**Finding a crystal with a chosen maximum zone-centre phonon frequency without LO shift among crystals of space group I4_1md**

Among 10 crystals of space group I4_1md, we search for one with a maximum zone-centre phonon frequency without LO shift of 412 cm⁻¹ within 9 cm⁻¹, calculating each candidate separately with PET-OMAD-S in UPET.

Earlier calculations give the following values of bulk modulus for the candidates.

| candidate | bulk modulus (GPa) |
|---|---|
| BaPdTe | 54.9 |
| TaP | 202.0 |
| TiAlGa | 101.2 |
| WAs | 212.1 |
| MgAl2Se2S2 | 72.8 |
| NbP | 176.8 |
| TaN | 310.2 |
| SrPdTe | 60.0 |
| TaAs | 178.8 |
| NbAs | 155.2 |

Among crystals of space group I4_1md, a higher bulk modulus has mostly come with a higher maximum zone-centre phonon frequency without LO shift in earlier results. The search used this to decide which candidate to try.

NbAs is calculated first, with a result of 271 cm⁻¹. The result is below the target, so we choose a crystal with a higher bulk modulus, namely WAs (212.1 GPa). It gives 274 cm⁻¹. Since the value is too low, the next candidate is TaN, with a higher bulk modulus of 310.2 GPa. Its result is 545 cm⁻¹. The target was 412 cm⁻¹. Judging by the results and the guiding rule, this requires a bulk modulus from 212.1 GPa to 310.2 GPa. No candidate left to try has a value in this window, so the search stops. The nearest value found was 545 cm⁻¹, for TaN.